Candidates with a given elastic constant C33 from crystals that contain molybdenum

The target is an elastic constant C33 of 64.76 GPa, with a tolerance of 0.50 GPa, among 9 crystals that contain molybdenum. Each candidate is calculated in turn with PBE+D3(BJ) in VASP 6.6.1. From earlier calculations, the candidates have the following values of the formation energy.

```
candidate  structure  formation energy (eV/atom)
MoS2        P6_3/mmc                      -1.007
MoSeS            R3m                      -0.840
MoTeSe        P6_3mc                      -0.455
ZrMoS4         P-6m2                      -1.149
Mo2SeS3         P3m1                      -0.919
WMoTe4         P-6m2                      -0.168
TiMoS4         P-6m2                      -1.121
HfMoS4         P-6m2                      -1.166
WMoS4          P-6m2                      -0.977
```

Guided by earlier results for crystals that contain molybdenum, the search assumes that a higher formation energy mostly means a higher elastic constant C33.

A first calculation for TiMoS4 yields an elastic constant C33 of 61.14 GPa. With the result too low, Mo2SeS3 follows, having a higher formation energy of -0.919 eV/atom. It gives 66.27 GPa. A linear estimate from the last two results gives a formation energy of about -0.978 eV/atom. With -0.977 eV/atom, WMoS4 is the closest of the remaining crystals, and it yields 66.27 GPa. The result exceeds the target. Moving to a lower formation energy, the next candidate is MoS2 (-1.007 eV/atom), which gives 65.05 GPa. This crystal is the one that was looked for, found after four runs.